For Co2Ni3Si10 (Immm), the question is what share of Ni replaced by Pd gives a volume per atom of 14.696 Å³, within 0.090 Å³. Runs at different settings were calculated in UPET with PET-OMat-S. No settings other than 0, 33.3, 66.7 and 100 % can be used in the calculations.

Starting at 33.3 %, the calculated value is 13.581 Å³. So far the value is too low, and one run cannot tell which way to go. The second run, at 100 %, gives 14.736 Å³. Since this lies within the tolerance, no further runs are needed.